**Search among crystals that contain lithium for a target Young's modulus**

Which of 11 crystals that contain lithium has a Young's modulus of 248.40 GPa, within 9.00 GPa? To answer this, SevenNet-l3i5 calculations in SevenNet were run for one candidate at a time. Each candidate's mean nearest-neighbour distance, as obtained in earlier calculations, is given in the following table.

```
candidate	mean nearest-neighbour distance (Å)
NaLiB2C2 (P-6m2)	1.906
Li5Br4Cl (I4/mmm)	2.648
CsLiTa2O6 (Fm-3m)	2.196
LiMg2Au (R-3m)	2.748
K2LiOs2O6 (R-3)	2.158
LiNbO3 (R-3c)	2.005
LiCuBr2 (P4/mmm)	2.704
Li2NbAsO6 (R3)	1.925
LiScF4 (R-3m)	2.125
LiTaNbAgO6 (R3)	1.994
LiDy4Cd2Re (R-3m)	2.977
```

Among crystals that contain lithium, a larger mean nearest-neighbour distance had mostly gone with a lower Young's modulus in earlier results. The search used this as a guide, within crystals that contain lithium only.

For LiScF4, the first candidate, the result was 75.39 GPa.

The result lay below the target. The next candidate, NaLiB2C2, had a smaller mean nearest-neighbour distance (1.906 Å) and gave 246.50 GPa.

It matched 248.40 GPa within the tolerance, which identified it as the crystal looked for. The search took two runs.